Target: a band gap of 4.742 eV for BaTiO3 (R3m), within 0.006 eV. Setting varied: strain along [0001] under uniaxial stress. Each run is calculated with PBEsol0 in the unnamed plane-wave code. The crystal structures were relaxed beforehand with a different method, PBE. Calculations can be performed at -1.5, -1, -0.5 and 0 % only.

A first calculation at -1.5 % gives 4.660 eV. With the first run at an end of the range and its value too low, only one direction is left to explore. The workflow continues with -0.5 %: 4.740 eV. This value is close enough to the target, and the search stops here.